### Matching a desired formation energy among crystals of space group Immm that contain silver

Which of 11 crystals of space group Immm that contain silver has a formation energy of -0.102 eV/atom, within 0.020 eV/atom? To find out, the formation energy is calculated with PBE in GPAW 26.7.0, one candidate at a time. What is known beforehand is the mean atomic mass of each crystal, listed in the table below.

\begin{tabular}{lr}
\hline
candidate & mean atomic mass (u) \\
\hline
Na4AgCl5 & 37.71 \\
CuAgAu2Sn2 & 133.80 \\
Mg3Ag & 45.20 \\
AgAuBi2 & 180.70 \\
Ag3BrCl2 & 79.07 \\
AgRu3 & 102.77 \\
Ag2Pd & 107.39 \\
InAgBi2 & 160.16 \\
CuAgBi2 & 147.34 \\
Al2CuAg2 & 66.65 \\
CdAg2 & 109.38 \\
\hline
\end{tabular}

Past results for crystals of space group Immm that contain silver suggest that a higher mean atomic mass mostly comes with a higher formation energy. The search leans on that tendency when picking candidates.

To start with, CdAg2 is calculated and gives -0.056 eV/atom. Being too high, the result points towards a lower mean atomic mass, so AgRu3 is tried next. Its mean atomic mass is 102.77 u, and it yields 0.563 eV/atom. With AgRu3, the value went the wrong way, which shows that the mean atomic mass is not the only thing that matters. Even so, the search carries on. Since the value is above the target, the search moves to a crystal with a lower mean atomic mass, namely Mg3Ag (45.20 u), which gives -0.111 eV/atom. This result is close enough to the target of -0.102 eV/atom, which makes this crystal the one sought.